Which of 15 crystals that contain gold had a formation energy of −2.0956 eV/atom, to within 0.0900 eV/atom, was determined by calculating one candidate at a time with RPA@r2SCAN in VASP. Structural relaxation had been carried out earlier with a different method, r2SCAN. Each candidate was listed with its mean atomic mass, which was known beforehand.

| candidate | mean atomic mass (u) |
|---|---|
| TiGaAu (half-Heusler) | 104.9 |
| AuPd (R-3m) | 151.7 |
| NiAuO2 (R-3m) | 71.9 |
| YAuO2 (R-3m) | 79.5 |
| Ba2AuAs (Heusler) | 136.6 |
| InNi2Au (P4/mmm) | 107.3 |
| Ca2AuO3 (C2/m) | 54.2 |
| In3Au (Fm-3m) | 135.4 |
| Au4W (I4/m) | 194.3 |
| AuPt3 (Cmmm) | 195.6 |
| AlAuS2 (P6_3/mmc) | 72.0 |
| TaAu (P4/nmm) | 189.0 |
| InAu2Sn (P-6m2) | 156.9 |
| TiAu (P4/nmm) | 122.4 |
| AgAuO2 (R-3m) | 84.2 |

For crystals that contain gold, earlier results showed that the formation energy was mostly higher where the mean atomic mass was higher. The search made use of this.

1. The first candidate was TiGaAu, with a formation energy of −0.3809 eV/atom.
2. The value lay above the target. Ca2AuO3, with a lower mean atomic mass of 54.2 u, was calculated next and gave −2.0997 eV/atom.

With this result, the crystal that had been sought was found after two runs.